We want to find the share of In replaced by Ga at which In4Te2SeS (single layer) has an in-plane Young's modulus of 42.8 N/m, to within 0.9 N/m. The calculations use PBE in the unnamed code. Keep in mind that the runs are limited to 0, 25, 50, 75 and 100 %.

At 100 %, the first result is 60.0 N/m. We started at the edge of the range and landed too high. From here the search can only go one way, so we try 50 %. This gives 49.5 N/m. Going by a straight line through the two latest runs, the target sits at about 18 %. We run at 25 % and obtain 45.7 N/m. From a linear estimate, the target should lie near 6 %. The closest setting available is 0 %, giving 42.5 N/m. This lands close enough to 42.8 N/m, and we stop.

Putting it all together, the runs appear below in the sequence they were carried out.

```
share replaced (%)  in-plane Young's modulus (N/m)
100                                           60.0
50                                            49.5
25                                            45.7
0                                             42.5
```